The question: at which biaxial strain in the (001) plane does the strain normal to the plane of ZnSe (zinc blende) reach 1.0 %, within 0.2 %? Calculations with Stillinger-Weber in LAMMPS answer it. Only the settings -2, -1, +1 and +2 % are open to us.

First run: at −2 %, the result is 2.1 %. At this point the value is too high. A known fact helps here: a crystal that is stretched in a plane usually gets thinner across it. It points the search toward +1 %. The value for +1 % is −1.0 %. A linear estimate from the last two runs points to about −0.9 %. The closest setting we can use is −1 %. The result there is 1.0 %. The target was 1.0 %. This result lies within the tolerance, so we stop after three runs.